The question addressed here is at which share of Hf replaced by Zr the lattice parameter b of HfO2 (Pca2_1) equals 5.0906 Å to within 0.0040 Å. Calculations with MACE-MPA-0+D3(BJ) in MACE are used to answer it. The available runs are restricted to the settings 0, 25, 50, 75 and 100 %.

The initial run is made at 100 % and gives 5.1093 Å.

Because the initial run was made at the extreme setting and its value was too high, the search could continue in one direction only. At 75 % the value is 5.0915 Å.

The value is within the tolerance of the target, so the search stops here, after two runs in total.